**Search for the pressure at which ZrTiW2Si4 (Pmm2) reaches a set density of states near the Fermi level**

Using SIESTA with LDA, I determine at which pressure the density of states near the Fermi level of ZrTiW2Si4 (Pmm2) is 0.387 states/eV per atom, to within 0.005 states/eV per atom. All structures used here had first been relaxed with r2SCAN. The set of settings I can compute is fixed to 0, 4, 8 and 16 GPa, and no other setting can be checked.

My first calculation is at 0 GPa, with a result of 0.453 states/eV per atom.

I began at the extreme setting of the range. That result was above the target, which leaves only the settings on one side. With 8 GPa I get 0.388 states/eV per atom.

The result lies within the tolerance. I end the search after two runs.